# Adjusting the share of Te replaced by Bi to set the maximum gap near the Fermi level of BeTe (wurtzite)

The aim here is to find the share of Te replaced by Bi at which BeTe (wurtzite) has a maximum gap near the Fermi level of 2.1 eV, to within 0.1 eV, using PBEsol in VASP 6.6.1. Runs are only possible at the following settings: 0, 5.56, 12.5 and 25 %.

We start at 5.56 %, which gives 1.8 eV.

The value is below the target. One run alone cannot tell us the direction, so we try 25 % next and obtain 0.2 eV.

From a linear estimate based on the last two runs, the target lies at about 1.9 %. Running at 0 %, the nearest available setting, yields 2.1 eV.

The result falls within the tolerance, which completes the search in three runs.